For BaPtP (P2_13), which strain along [111] under uniaxial stress brings the transverse strain to 0.464 %? We accept a result within 0.090 %. Calculations are done with PBEsol, using VASP 6.6.1. The available settings are -3, -1.5, +1.5 and +3 %. No other values can be run.

We start at +3 %. The result is -0.878 %.

The value so far is too low. Since a crystal that is stretched in one direction usually shrinks across it, the next setting is -1.5 %. It gives 0.474 %. Close enough. The search stops after two runs.